The density of Al3As2P (Imm2) depends on the pressure. Which pressure gives 3.33 g/cm³, within 0.01 g/cm³? PBE calculations in GPAW are used to find out. Runs are available only at 0, 1.5, 3 and 6 GPa.

The search starts at 1.5 GPa. The result is 3.26 g/cm³.

The value so far is too low. Since pressure raises the density, the next setting is 3 GPa. It gives 3.32 g/cm³.

This meets the target of 3.33 g/cm³. No further runs.